Which of the crystals that contain magnesium has the desired band gap

This section searches 14 crystals that contain magnesium for one with a band gap of 1.135 eV, to within 0.100 eV. Candidates are calculated one at a time with PBEsol in GPAW. Structural relaxation had been carried out with PBE before the properties were calculated.

The following table gives the mean atomic mass of each candidate, which is known beforehand.

| candidate | mean atomic mass (u) |
|---|---|
| MgSiN2 (R3m) | 20 |
| MgZnCd6Hg2Te10 (Pm) | 122 |
| MgCuPCl (Pmm2) | 39 |
| Mg4Te2SeS (P4/mmm) | 58 |
| Sr3MgNb2O9 (P-3m1) | 41 |
| MgZnSi2O6 (Cm) | 24 |
| MgCuPBr (Pmm2) | 50 |
| Mg5ZnSe6 (Cmmm) | 55 |
| MgSiO3 (C2/m) | 20 |
| MgHgB4C4 (P2/m) | 32 |
| MgCdSe2 (P6_3mc) | 74 |
| MgGeO3 (R32) | 29 |
| MgZnTe2 (P4/mmm) | 86 |
| Li2MgTa2O7 (I4/mmm) | 43 |

Among crystals that contain magnesium, earlier results show that those with a higher mean atomic mass mostly have a smaller band gap. This trend guided the choice of candidates. The first calculation is made for MgSiO3 and gives 4.356 eV. Since the result lies above the target, the next candidate should have a higher mean atomic mass. This is MgZnTe2, with 86 u, and its calculation gives 0.000 eV. A straight line through the last two results puts the target at a mean atomic mass of about 69 u. Of the remaining candidates, MgCdSe2 comes nearest, with 74 u, and it gives 1.142 eV. This crystal is therefore the one that was sought, found after three runs.